# Crystals of three elements: selection by density

Goal: a density of 4.02 g/cm³, within 0.10 g/cm³, among 9 crystals of three elements. Method PET-MAD-S 1.6, program UPET, one crystal per run. Candidates with their known mean atomic mass:

| candidate | structure | mean atomic mass (u) |
|---|---|---|
| CuBiH4 | R-3m | 46.09 |
| ZrSiO4 | I4_1/a | 30.55 |
| Al4CuPt | Cmme | 61.09 |
| Al5InN6 | Pm | 27.81 |
| AlGaS3 | C2/m | 38.58 |
| Li2Si2O5 | Ccc2 | 16.67 |
| GaAl3As4 | Amm2 | 56.29 |
| V3WP4 | P-3m1 | 57.57 |
| CaCd2Sb2 | P-3m1 | 101.68 |

Earlier results for crystals of three elements show that a higher mean atomic mass mostly goes with a higher density. This guides the choice of candidates here. CaCd2Sb2 first. Result 5.84 g/cm³. Above target. The next candidate, Al4CuPt, has a lower mean atomic mass of 61.09 u and returns 6.56 g/cm³. Against the heuristic: Al4CuPt is further from the target. Mean atomic mass is not all that counts. Continuing. Since the result is above the target, I picked Al5InN6, whose mean atomic mass is lower, at 27.81 u. It came out at 4.11 g/cm³. Accepted as the crystal looked for. Total: three runs.